Which of 11 films with (100) faces that contain arsenic has an ionisation energy of 5.23 eV, within 0.02 eV? We calculate the ionisation energy candidate by candidate with LDA in CP2K. Before these calculations, we relax the crystal structures with r2SCAN.

For each candidate, the band gap is known from earlier calculations. The table lists these values.

```
candidate         crystal structure    film  band gap (eV)
In3As2P(100)                   Imm2   4.3 Å          1.610
In3SbAsP(100)                  Imm2   8.7 Å          0.541
Ga3In2SbAs4(100)              I-4m2   8.4 Å          0.482
Ga5As2P3(100)                    C2  17.5 Å          1.004
GaAlAs2(100)                 Pmn2_1   8.1 Å          1.095
Al2Ga3As5(100)                I-4m2   4.0 Å          1.704
Ga5As3P2(100)                  Imm2   5.9 Å          0.310
In3SbAs2(100)                 I-4m2   4.4 Å          1.021
In5As4P(100)                  I-4m2   6.4 Å          0.442
In5Sb2As3(100)                I-4m2   6.7 Å          0.156
AlInAs2(100)                 Pmn2_1   8.3 Å          1.250
```

The choice follows a trend seen in earlier results for films with (100) faces that contain arsenic. Those with a larger band gap mostly also have a higher ionisation energy. We begin with In3SbAsP(100) and find 4.82 eV. To raise the result, we pick AlInAs2(100), whose band gap is larger at 1.250 eV. The calculation gives 5.27 eV. The last two results define a line that meets the target at a band gap of roughly 1.187 eV. We choose GaAlAs2(100), with 1.095 eV, and get 5.24 eV. This crystal matches the target of 5.23 eV, and the search stops after three runs.